Setting the density of GaSe (P-6m2) by biaxial strain in the (0001) plane

At what biaxial strain in the (0001) plane does the density of GaSe (P-6m2) reach 4.97 g/cm³, within 0.01 g/cm³? We answer this with PET-OMat-S+D3(BJ) calculations in UPET. Only 0, +1, +2 and +3 % can be used as settings for the runs.

A first calculation at 0 % yields 5.04 g/cm³.

So far the result is too high, and stretching a crystal usually lowers its density. That points to +1 %, which gives 4.97 g/cm³. This is close enough to 4.97 g/cm³, and the search ends after two runs.